**Which of the crystals that contain arsenic has the wanted Debye temperature**

Let us find, among 10 crystals that contain arsenic, one whose Debye temperature is 221.1 K within 10.0 K. We calculate the candidates one by one with PET-MAD-S 1.6 in UPET. Each candidate's mean atomic mass is known in advance and listed here.

| candidate | structure | mean atomic mass (u) |
|---|---|---|
| YAs | rock salt | 81.91 |
| Cu3AsSe4 | Pc | 72.68 |
| GaIn3Sb2As2 | Cm | 100.94 |
| Al3AsP2 | C222_1 | 36.30 |
| Al5As4P | I-4m2 | 46.56 |
| Al3AsP2 | I-4m2 | 36.30 |
| In6Sb5As | Cm | 114.39 |
| AlIn4Sb3As2 | Cm | 100.14 |
| Ga5AsP2N2 | Cm | 51.35 |
| Zr2Hf2AsC3 | R-3m | 81.30 |

For crystals that contain arsenic, earlier results show the mean atomic mass and the Debye temperature mostly moving in opposite directions, so a higher mean atomic mass suggests a lower Debye temperature. That guides our choice.

As a first try we take Al5As4P. The calculated Debye temperature is 405.5 K.

Too high a result points to a higher mean atomic mass, and Zr2Hf2AsC3, at 81.30 u, is calculated next, yielding 505.6 K.

The result for Zr2Hf2AsC3 moved away from the target, against the rule of thumb. So the mean atomic mass is not all that counts here. Since the result exceeds the target, the next candidate has a higher mean atomic mass. This is In6Sb5As (114.39 u), which gives 199.3 K.

This is too low, so a crystal with a lower mean atomic mass is chosen next: GaIn3Sb2As2, with a mean atomic mass of 100.94 u. It gives 224.2 K.

This crystal fits the target, and the search is done.